Question: at which pressure does the lattice parameter a of H4CSN2 (Pnma) reach 6.4815 Å, within 0.0500 Å? We answer this with rVV10 calculations in the unnamed code. Only the settings 0, 2, 4, 6 and 8 GPa are available for runs.

Run 1 is at 0 GPa and gives 7.4125 Å. The last result is too high. The relevant physics is that pressure usually shortens the lattice parameters. 2 GPa lies on the side this suggests. Its result is 7.0006 Å. From a linear estimate, the target lies at about 4.5 GPa. We pick 4 GPa, the nearest available setting, and get 6.6877 Å. Drawing a straight line through the last two results gives about 5.3 GPa. The next run is at 6 GPa, the nearest option. The result is 6.4972 Å. The result falls within the tolerance. The search is done, with four runs in total.